For ScBN2 (Cm), I want the biaxial strain in the (001) plane that puts the effective electron mass at 0.91 mₑ, within 0.01 mₑ. The runs use PBE in VASP. I could only run the calculations at -2, -1, 0, +1 and +2 %.

At 0 %, the first result is 0.85 mₑ. That is too low, and from one run I cannot tell which way to go, so I make a second run at +1 %. It gives 0.88 mₑ.

The last two runs, joined by a straight line, point to about +2.0 %. I take +2 % as the nearest setting and obtain 0.91 mₑ. With this, the search is done. The result is within the tolerance, and it took three runs.